I sought the biaxial strain in the (001) plane at which the mean nearest-neighbour distance of Sc5In2N7 (I4/mmm) comes to 2.2088 Å with a tolerance of 0.0010 Å, running PBEsol calculations in VASP 6.6.1 at several settings. Calculations are available only at the following settings: -2.25, -1.5, -0.75 and 0 %.

A first calculation at −0.75 % yields 2.2290 Å.

The value so far is too high. Since stretching a crystal usually moves its atoms apart, I move to −2.25 %, which gives 2.2082 Å.

The result falls within the tolerance, and two runs were enough to reach it.